There are 8 crystals with the cubic Laves structure to choose from. The target is a melting point of 2568 K, with a tolerance of 20 K. The candidates are calculated one after another with r2SCAN in VASP 6.6.1. Melting points come from a machine-learned potential, with a correction to r2SCAN. Earlier calculations give the formation energy for every candidate. We collect them in the following table.

```
candidate	formation energy (eV/atom)
LaMg2	-0.1560
YAl2	-0.5949
LaAl2	-0.5485
SrPd2	-0.6655
CaPd2	-0.7203
YIr2	-0.9021
CaAl2	-0.3596
ZrZn2	-0.3226
```

We use a trend to guide the search. For crystals with the cubic Laves structure, earlier results link a higher formation energy to a lower melting point in most cases.

For the first run, I chose CaPd2. Its calculated melting point is 1505 K. This is too low. The next choice is YIr2, which has a lower formation energy of -0.9021 eV/atom. Its result is 2581 K. The result lies within the tolerance. This crystal is the answer, found after two runs.